**The biaxial strain in the (0001) plane at which AlGaO3 (R3c) attains a given band gap**

The question is at which biaxial strain in the (0001) plane the band gap of AlGaO3 (R3c) reaches 4.548 eV, within 0.020 eV. Calculations with r2SCAN in VASP provide the answer. The atomic positions and cell shapes had been optimized beforehand with PBEsol. Only the settings -1.5, -0.75, 0, +0.75 and +1.5 % can be examined, as the runs are restricted to these values.

Starting at +1.5 %, the calculation gives 4.410 eV. With the first run placed at one end of the range of settings and its result too low, the remaining candidates all lay on one side, and the following run, at +0.75 %, gave 4.547 eV. That result falls within the tolerance, which brought the search to an end.